## The biaxial strain in the (110) plane at which GaInCdSe4 (I-4) reaches a target minimum direct gap

The aim is to find the biaxial strain in the (110) plane at which the minimum direct gap of GaInCdSe4 (I-4) reaches 1.61 eV, to within 0.01 eV. This is determined from calculations with r2SCAN in VASP. Results can only be obtained for -4.5, -3, -1.5 and 0 %.

Starting at 0 %, the result is 1.65 eV. With the first result too high at an end of the range, only one side of the settings was left to try. Setting -3 % came next and yielded 1.54 eV. A linear estimate from the last two runs puts the target at roughly -1.1 %. The closest setting available is -1.5 %, and it gives 1.61 eV. This meets the target within the tolerance, so the search is complete after three runs.

The runs discussed, in the order in which they were done:

```
strain (%)  minimum direct gap (eV)
0                              1.65
-3                             1.54
-1.5                           1.61
```